Calculations with r2SCAN, run in the unnamed code, are used to find the share of Pt replaced by Au that brings the formation energy of TiPt8 (I4/mmm) to −0.332 eV/atom, allowing 0.008 eV/atom either way. Only certain settings are open to the calculations here, namely 0, 37.5, 50, 87.5 and 100 %.

Starting at 50 %, we obtain −0.316 eV/atom. The result lies above the target. To learn which way to move, we need a second point, so the next run is at 87.5 %. It comes out at −0.141 eV/atom. The last step went the wrong way, so the next run is at 37.5 %, on the other side. It gives −0.335 eV/atom. That lies within the tolerance, and no further runs are needed.